### Target density of NiCu (Pmmn): search over biaxial strain in the (001) plane

At which biaxial strain in the (001) plane does the density of NiCu (Pmmn) reach 8.872 g/cm³, within 0.010 g/cm³? This is determined by calculations with MACE-MPA-0 in MACE 0.3.16. No settings other than -0.75, 0, +0.75 and +1.5 % were considered in the calculations.

First, a run at -0.75 % is performed, giving 9.026 g/cm³.

The next run used +0.75 %, which gave 8.869 g/cm³. This setting was chosen on the side indicated by physics, since stretching a crystal usually lowers its density and the preceding value was too high.

The deviation from the target is within the tolerance. The search was therefore closed.